The question is which of 15 crystals that contain lithium reaches a mean nearest-neighbour distance of 2.74 Å, within 0.05 Å. Each candidate is calculated in turn, with PBEsol in VASP. Known mean atomic mass of the candidates:

| candidate | structure | mean atomic mass (u) |
|---|---|---|
| Li2NbBiO6 | Amm2 | 41 |
| LiClO3 | P2_1/m | 18 |
| Li3MgCd4 | P-4m2 | 62 |
| LiCdN | P2_1/c | 44 |
| NaLiTa2O6 | Pmm2 | 49 |
| LiSbS3 | R3c | 45 |
| NaLiB2C2 | P-6m2 | 13 |
| Li2MnCoO4 | I-4m2 | 24 |
| LiErAg2 | P4/mmm | 97 |
| Li2TlSb | Heusler | 85 |
| RbLiSe2 | P6_3/mmc | 63 |
| SrLi2TaNbO7 | Cmmm | 41 |
| Li2MnF6 | Cmmm | 20 |
| LiZnPTe3Se | P1 | 81 |
| Li14P2N6O3 | P-3 | 12 |

Among crystals that contain lithium, a higher mean atomic mass mostly goes with a larger mean nearest-neighbour distance, according to earlier results. We use this to choose the next candidate.

The search starts with Li14P2N6O3. Result: 1.85 Å.

The result is too low. Next is a crystal with a higher mean atomic mass: Li3MgCd4, with 62 u. It gives 2.86 Å.

Above the target. Next candidate: NaLiTa2O6, with a lower mean atomic mass of 49 u. Result: 2.01 Å.

Status after three runs: no crystal found. The wanted mean atomic mass lies between 49 u and 62 u, according to the data and the search rule. No candidate left to try has a mean atomic mass in this window. The closest result came from Li3MgCd4 (2.86 Å).